Finding a minimum direct gap match among crystals that contain phosphorus

This search looks for a crystal among 14 crystals that contain phosphorus whose minimum direct gap comes to 1.41 eV, to within 0.03 eV. Each is calculated in turn with PBEsol+D3 in GPAW. The crystal structures used here had been relaxed with PBEsol.

Candidates with their known mean atomic mass:

| candidate | mean atomic mass (u) |
|---|---|
| Al3Sb2P (Imm2) | 59 |
| ZnSnP2 (I-42d) | 62 |
| Al4AsP3 (Cm) | 34 |
| Al3Ga2InP6 (Pm) | 43 |
| Ga3AsP2 (Imm2) | 58 |
| GaInAsP (Pm) | 73 |
| K4BeP2 (R-3m) | 32 |
| Al3As2P (Imm2) | 44 |
| CdP2 (P4_32_12) | 58 |
| AlGa7P8 (P-4m2) | 48 |
| HgP2 (P4_32_12) | 88 |
| Ga3AsP2 (P3m1) | 58 |
| Al2InAsP2 (P3m1) | 51 |
| Ga5As3P2 (Cm) | 64 |

Earlier results on crystals that contain phosphorus show a trend: where mean atomic mass is higher, minimum direct gap is mostly smaller. Candidates are chosen with this in mind. The first crystal calculated is Al3Sb2P, with a minimum direct gap of 0.79 eV. This lies below the target. A crystal with a lower mean atomic mass is tried next: Al4AsP3, at 34 u. The result is 1.58 eV. Line through the last two results: mean atomic mass ≈ 39 u. Nearest candidate left is Al3Ga2InP6 at 43 u. It gives 1.40 eV. Match found after three runs: this is the crystal that was sought.